Calculations with PET-OMAD-S in UPET are used to find at which pressure the change in volume per atom of GaCuO2 (R-3m) comes to -7.92 %, within 0.30 %. Runs could be performed at 5, 10, 15 and 20 GPa and at no other settings.

A first calculation at 20 GPa gives -9.87 %. With the first run placed at the extreme end of the range and its result too low, the search could only move in one direction. 15 GPa was therefore tried next, giving -7.87 %. That result is within the tolerance, and no further runs were needed. For exactly -7.92 %, interpolation between the runs suggests about 15.12 GPa.